Among 11 crystals that contain magnesium, we look for one with a refractive index of 1.45, within 0.03. We calculate candidates one by one with PBE in Quantum ESPRESSO. From earlier calculations, each candidate has the following band gap:

```
candidate          band gap (eV)
MgZnTe2 (P-4m2)              1.5
Mg2PCl (P3m1)                1.8
Mg2SiSnN4 (I-4)              2.0
MgH2 (rutile)                3.7
Mg3CdF8 (Pm-3m)              4.6
Ba2MgWO6 (Fm-3m)             2.9
Mg3Zn2CdS6 (P3m1)            1.9
CaMgF4 (I4_1md)              6.6
MgCl2 (rutile)               4.5
NaMgBO3 (C2/c)               3.6
MgO (wurtzite)               3.4
```

Earlier results on crystals that contain magnesium point to a trend: where the band gap is larger, the refractive index is mostly lower. This trend guides the choice.

Our first choice, MgH2, yields 1.99.

We need a lower value, so we choose Mg3CdF8, with a larger band gap of 4.6 eV. Its result is 1.52.

Too high. A larger band gap should help, so we try CaMgF4 (6.6 eV) and get 1.44.

So this is the crystal we want. The search takes three runs in total.